Tuning the band gap of NbAlO4 (C2/m) through the strain along [010] under uniaxial stress

To find the strain along [010] under uniaxial stress at which NbAlO4 (C2/m) attains a band gap of 3.53 eV, within 0.01 eV, we performed a series of PBEsol calculations with VASP. Since runs are possible only at -1.6, -0.8, 0, +0.8 and +1.6 %, the answer is restricted to these values.

At +1.6 %, the initial run gives 3.50 eV. The opening run used an extreme setting and fell short of the target. This left settings on only one side to test, so 0 % was tried next and yielded 3.55 eV. The straight line defined by the last two results crosses the target at approximately +0.64 %, so the next run was made at +0.8 %, the nearest available setting. It yields 3.53 eV. This value lies within the tolerance, so the search was complete after three runs.

The following table reports each of these runs in turn, following the order in which they were performed.

| strain (%) | band gap (eV) |
|---|---|
| 1.6 | 3.50 |
| 0 | 3.55 |
| 0.8 | 3.53 |